Finding the biaxial strain in the (0001) plane that gives SiGe15 (P3m1) a set density

Using PBEsol in GPAW 26.7.0, we searched for the biaxial strain in the (0001) plane giving a density of 4.97 g/cm³ for SiGe15 (P3m1), to within 0.02 g/cm³. The available runs covered -1, 0, +1 and +2 % and no other settings.

A first run at +1 % gave 5.02 g/cm³. So far the value had been too high. As stretching a crystal usually lowers its density, the search continued at +2 %, where the result was 4.94 g/cm³. No setting met the tolerance. The target of 4.97 g/cm³ lay between the results for +1 % and +2 %, which are neighbouring settings, but neither was close enough. The closest was +2 %, at 4.94 g/cm³, and a straight line between the two results reached the target at about +1.6 %.